This section identifies which of 8 crystals that contain lanthanum has a volume per atom of 15.575 Å³, within 0.400 Å³. We calculated candidates one by one with PBE in SIESTA. The mean atomic mass of each candidate is known and given in the table.

| candidate | structure | mean atomic mass (u) |
|---|---|---|
| La2InNi2 | P4/mbm | 102 |
| CaLiLaHf3O9 | P3m1 | 58 |
| La2PdSi6 | Amm2 | 61 |
| BaLaScO4 | I4mm | 55 |
| NaLaO2 | I4_1/amd | 48 |
| LaZn | CsCl type | 102 |
| LaZnSbSe | P4/nmm | 101 |
| LaCdCuAu | F-43m | 128 |

Earlier results for crystals that contain lanthanum show that those with a higher mean atomic mass mostly have a larger volume per atom. We used this to guide the choice.

We began with La2InNi2, which gives 22.640 Å³.

To lower the result, we chose BaLaScO4, whose mean atomic mass is lower (55 u). This gives 15.716 Å³.

This is the crystal that was sought.